At which biaxial strain in the (001) plane does the mean nearest-neighbour distance of Ti3CoRuMo (P4mm) reach 2.656 Å, within 0.001 Å? Calculations with PBE in VASP are used to find out. Only the settings -1, -0.5, 0, +0.5 and +1 % can be computed.

A first calculation at 0 % yields 2.650 Å.

The value so far is too low. Since stretching a crystal usually moves its atoms apart, the next setting is +0.5 %. It gives 2.656 Å.

This meets the tolerance. The search is complete.